Here the task is to tune the biaxial strain in its plane until the minimum optical phonon frequency of Bi2BrClO2 (single layer) is 65 cm⁻¹, within 1 cm⁻¹. The runs are done with SevenNet-l3i5+D3(BJ) in SevenNet. You can only run the calculation at the following settings: -2, -1, 0, +1 and +2 %.

The first run, at +1 %, gives 58 cm⁻¹. We are below the target. To find out which direction helps, we run at +2 % as well, which gives 49 cm⁻¹. Drawing a straight line through the last two results, we expect the target at about +0.2 %. We run at the closest available setting, 0 %, and get 65 cm⁻¹. That meets the target of 65 cm⁻¹ within the tolerance, and the search ends.